### Which of the germanium-doped crystals that contain silicon has the wanted substitution energy

Task: among 13 germanium-doped crystals that contain silicon, identify one whose substitution energy is 1.22 eV to within 0.10 eV. The substitution energy is obtained with PBEsol calculations in the unnamed plane-wave code, one crystal at a time. From earlier calculations, the distances to the site's neighbours of the candidates are as follows.

```
candidate    crystal structure                      defect  mean distance to neighbours (Å)
LaRhSi                   P2_13  Ge-doped, cell of 24 atoms                           2.3861
La2AuPt3Si4                 C2  Ge-doped, cell of 30 atoms                           2.5026
ZrHfTi2Si4                 P-1  Ge-doped, cell of 32 atoms                           2.6673
NiSi                      Pnma  Ge-doped, cell of 32 atoms                           2.4578
Mg2Pd3Si                  R-3m  Ge-doped, cell of 24 atoms                           2.4978
Cd2Si2As3P                  C2  Ge-doped, cell of 32 atoms                           2.4821
SrSiO3        cubic perovskite  Ge-doped, cell of 40 atoms                           1.8935
FeSi                 CsCl type  Ge-doped, cell of 32 atoms                           2.3945
ZnSi2SnO7                   C2  Ge-doped, cell of 33 atoms                           1.7617
MgGa2SiN4                I-42m  Ge-doped, cell of 40 atoms                           1.9125
HfTiW2Si4                   Pm  Ge-doped, cell of 32 atoms                           2.6499
Sr3SiO                    Pnma  Ge-doped, cell of 40 atoms                           3.3400
WSi2                    P6_222  Ge-doped, cell of 27 atoms                           2.6411
```

For germanium-doped crystals that contain silicon, earlier results show the substitution energy is mostly lower where the distance to the site's neighbours is larger. That points the way.

Candidate 1 is Ge-doped Sr3SiO, with a substitution energy of −0.49 eV. The result is too low, so a crystal with a smaller distance to the site's neighbours comes next: Ge-doped ZrHfTi2Si4, with a distance to the site's neighbours of 2.6673 Å. It gives 0.30 eV. A straight line through the last two results puts the target at a distance to the site's neighbours of about 1.8839 Å. Of those left, Ge-doped SrSiO3 is nearest (1.8935 Å) and gives 2.92 eV. Linearly, the target corresponds to a distance to the site's neighbours of about 2.3956 Å. Among the remaining crystals, Ge-doped FeSi, with 2.3945 Å, is nearest. It gives 1.29 eV. The result agrees with the target of 1.22 eV within the tolerance, so this is the crystal sought.